The aim is to find which of 14 crystals that contain zinc has a band gap of 2.781 eV, within 0.100 eV. The band gap is calculated with LDA in SIESTA, one candidate at a time. All structures had been relaxed with PBEsol before these calculations.

The mean atomic mass of each candidate is already known:

| candidate | mean atomic mass (u) |
|---|---|
| ZnCd2HgTe4 (Cm) | 125.15 |
| MgZn3Ge4O12 (C2) | 35.15 |
| ZnCuO2 (P4/mmm) | 40.23 |
| Zn2Al3GaO8 (Cm) | 29.24 |
| Zn2SeS (R3m) | 60.45 |
| MgZnSi2O6 (Cm) | 24.18 |
| MgZnSi2N4 (Pc) | 25.24 |
| Mg5ZnO6 (Cm) | 23.57 |
| Mg2Zn3CdO6 (P31m) | 37.76 |
| ZnHgS2 (P3m1) | 82.52 |
| Mg5ZnO6 (Cmmm) | 23.57 |
| MgZn2S3 (P3m1) | 41.87 |
| Zn3Hg3SeS5 (P3m1) | 86.43 |
| MgZnGe2O6 (C2/c) | 33.09 |

The choice is guided by earlier results for crystals that contain zinc: where the mean atomic mass is higher, the band gap is mostly smaller.

The band gap of ZnCuO2, the first candidate, comes out as 0.000 eV. Since the value falls short of the target, Mg5ZnO6 (Cm) follows, with a lower mean atomic mass (23.57 u) and a result of 2.714 eV. The result meets the target of 2.781 eV within tolerance, and the search ends with this crystal after two runs.